Question: at which share of Ni replaced by Co does the density of Ni2O3 (R-3c) reach 6.065 g/cm³, within 0.020 g/cm³? The answer is obtained from PBE calculations in the unnamed plane-wave code. Calculations are available only at 0, 25, 50, 75 and 100 %.

At 100 %, the calculation yields 6.358 g/cm³. The value from the first run, taken at the outermost setting, was too high. This left one side of the range open, and 50 % was tried next, with the result 6.165 g/cm³. A straight line through the last two results puts the target near 24 %. At 25 %, the nearest setting available, the value is 6.052 g/cm³. The deviation from the target 6.065 g/cm³ is within the tolerance, so the search stops here.